Which of 12 crystals that contain hafnium has a band gap of 0.8 eV, within 0.2 eV? I calculated the band gap with HSE06 in VASP 6.6.1, one candidate at a time. Earlier calculations give the volume per atom of all candidates, as listed below.

| candidate | structure | volume per atom (Å³) |
|---|---|---|
| SrHfN2 | R-3m | 14.1 |
| HfGeO4 | I4_1/amd | 11.5 |
| HfTiSe4 | Pc | 21.3 |
| HfO2 | P2_1/c | 11.4 |
| HfO2 | P4_2/nmc | 10.9 |
| ZrHf2TiO8 | C2/m | 11.9 |
| Ca2HfSe4 | I4/mmm | 27.8 |
| Zr2HfTiS8 | C222 | 23.0 |
| CaHfN2 | P4/nmm | 15.6 |
| HfCd4SiO8 | P2/m | 12.0 |
| HfSn3O8 | I-42m | 11.3 |
| HfBe2 | P6/mmm | 13.0 |

I relied on a trend seen in earlier results for crystals that contain hafnium: where the volume per atom is larger, the band gap mostly falls.

A first run for CaHfN2 gives 2.9 eV. The result lies above the target, so the next candidate was HfTiSe4, with a larger volume per atom of 21.3 Å³. Its result is 0.9 eV. This crystal is the one I was looking for.